It is to be determined at which biaxial strain in the (0001) plane the mean nearest-neighbour distance of Nb2AsC (P6_3/mmc) is 2.3774 Å, with a tolerance of 0.0020 Å. PET-OMat-S calculations in UPET 0.3.1 are used for this. Only the settings -2.4, -1.2, 0, +1.2 and +2.4 % are available for the runs.

A first run was made at 0 %, giving 2.3542 Å.

With the value so far being too low, the search is moved towards +2.4 %, because stretching a crystal usually moves its atoms apart. This run gives 2.3769 Å.

The tolerance is met, so the search is ended here.